To establish the share of Pb replaced by Ag that gives Pb (bcc) a lattice parameter a of 3.9489 Å (tolerance 0.0300 Å), a series of r2SCAN calculations was performed with GPAW. Runs are available at 0, 25, 50, 75 and 100 % and at no other settings.

The search started at 100 %, where the value obtained was 3.2689 Å.

The result at the limiting setting was too low, which left a single direction open for the search. The value obtained with 50 % was 3.6234 Å.

A linear estimate based on the last two runs places the target near 4 %. We therefore calculated at 0 %, the closest available setting, and obtained 3.9579 Å.

The result is within the tolerance, and no further runs were needed. In total the search took three runs.